We want the share of Na replaced by Rb at which NaBr (rock salt) has a bulk modulus of 12.7 GPa, give or take 0.4 GPa. I used PET-OMAD-S in UPET to find it. At the moment the only settings I can compute are 0, 25, 75 and 100 %.

I started at 75 %. That gives 15.3 GPa. The value is above the target. With a single run the direction is unclear, so I tried 25 %. That gives 19.1 GPa.

The result moved away from the target. The next run, at 100 % on the other side, gives 12.4 GPa. This hits the target: 100 % gives 12.4 GPa.